The minimum direct gap of ThCN (C2/m) depends on the biaxial strain in the (100) plane. Using r2SCAN+SOC in the unnamed code, we search for the setting that brings it to 1.98 eV, within 0.03 eV. The calculations use structures that had previously been relaxed with r2SCAN. Each run must use one of the following settings: -2, -1, 0, +1 and +2 %.

Starting at +1 %, the value comes out as 2.39 eV. The result exceeds the target. With only one run, the direction is not yet known, so +2 % is tried next, giving 2.40 eV. The value moved away from the target. The search therefore turns to -1 %, on the other side, which gives 1.99 eV. This result lies within the tolerance of the target, and the search ends here.